We search for the biaxial strain in the (0001) plane that brings the volume per atom of GaAlAs2 (R3m) to 23.4 Å³ ± 0.1 Å³. All runs use PBE in GPAW. Calculations can be done at -1, 0, +1 and +2 % only.

The first run, at 0 %, gives 23.8 Å³. The current result is too high. It is known that stretching a crystal usually gives it more volume. This points to -1 %, which gives 23.4 Å³. The result meets the target of 23.4 Å³ within the tolerance. The search ends after two runs.